Which of 11 point defects in crystals that contain silicon has a maximum gap near the Fermi level of 2.566 eV, within 0.100 eV? Each candidate is calculated in turn. The calculations use r2SCAN in VASP 6.6.1. The table below shows the change in volume per atom for each candidate. These values come from earlier calculations.

```
candidate,crystal structure,defect,change in volume (%)
Si4SnC5,P3m1,"Sb-doped, cell of 40 atoms",2.416
KAlSiO4,P31c,16.7% Ba,0.662
Si2GeSnO8,Pm,12.5% N,1.901
SiGe3,R3m,"Ga-doped, cell of 28 atoms",0.128
SiGeN2O,Cc,16.7% Ga,2.766
SiGe5N8,Pm,"Ga-doped, cell of 28 atoms",1.020
SiGe,P-6m2,4.17% P,-0.534
Si7Sn,I-42m,"As-doped, cell of 32 atoms",-1.634
Si7Ge6C,R3,"Ga-doped, cell of 28 atoms",0.439
Si2Sn,I-4m2,"Al-doped, cell of 30 atoms",-1.163
Ge2SiN4,R3m,"Ga-doped, cell of 28 atoms",2.255
```

Earlier results cover point defects in crystals that contain silicon. In them, a larger maximum gap near the Fermi level usually accompanies a larger change in volume per atom. That trend guides which candidate comes next.

First candidate: Ga-doped SiGe3. The calculation gives 0.538 eV.

The value falls short. A larger change in volume per atom should help. Ga-doped Ge2SiN4 has 2.255 % and gives 2.753 eV.

The last two results suggest, on a straight line, a change in volume per atom of about 2.075 %. The nearest candidate still open is Si2GeSnO8 with 12.5% N (1.901 %). Its result is 1.643 eV.

In total, three runs were made. None produced the wanted crystal. Judging by the results and the guiding rule, the change in volume per atom sought lies between 1.901 % and 2.255 %. No remaining candidate has a change in volume per atom in that span. The closest value, 2.753 eV, belongs to Ga-doped Ge2SiN4.